Finding the thickness of a film with (100) faces that gives Co2C (Pnnm) a chosen density of states near the Fermi level

Let's find the thickness of a film with (100) faces at which the density of states near the Fermi level of Co2C (Pnnm) hits 1.18 states/eV per atom, within 0.02 states/eV per atom. We use VASP with PBEsol for each run. Keep in mind that runs are possible only at 4.3, 6.4, 8.6 and 10.7 Å, and at no other setting.

Starting at 4.3 Å, we get 1.56 states/eV per atom. Since the first run sat at one end of the range and its value was already too high, there is only one direction left to go. So we move to 8.6 Å, which gives 1.30 states/eV per atom.

Closer, but not there yet. Going further, to 10.7 Å, gives 1.19 states/eV per atom. That is within the tolerance, and the search stops after three runs.

To keep track, this is the full list of runs, in the order they were done.

\begin{tabular}{lr}
\hline
thickness (Å) & DOS within 0.2 eV of the Fermi level (states/eV per atom) \\
\hline
4.3 & 1.56 \\
8.6 & 1.30 \\
10.7 & 1.19 \\
\hline
\end{tabular}